For MgO (rock salt), the question is which strain along [111] under uniaxial stress yields a mean nearest-neighbour distance of 2.115 Å within 0.001 Å. Calculations with rigid-ion Morse, carried out in LAMMPS, provide the answer. It should be kept in mind that the calculations were restricted to -3, -1.5, 0, +1.5 and +3 %.

The search opens with a run at +3 %, which gives 2.132 Å.

The current value is too high, and the physics offers a clear guide here: stretching a crystal usually moves its atoms apart. Following this, the search turns to 0 %, where the value is 2.120 Å.

From a linear estimate based on the last two runs, the target should lie near -1.2 %. A run at the nearest available setting, -1.5 %, gives 2.115 Å.

This meets the target of 2.115 Å within the tolerance, which concludes the search after three runs.